The aim here is to find at which biaxial strain in the (001) plane the minimum direct gap of ZrO2 (I4_1/amd) comes to 3.850 eV, within 0.010 eV. I answer this with PBE calculations in GPAW. The crystal structures were relaxed beforehand with PBEsol. Calculations can be carried out only at the following settings: -1, 0, +1 and +2 %.

The first run, at +2 %, gave 3.756 eV. My first run, at an end of the range of settings, fell short of the target. With every remaining setting on one side of it, I continued with 0 % and obtained 3.942 eV. The last two runs, joined by a straight line, point to about +1.0 %. At +1 %, the closest available setting, I obtained 3.845 eV. This lies within the tolerance around the target of 3.850 eV, so I ended the search after three runs.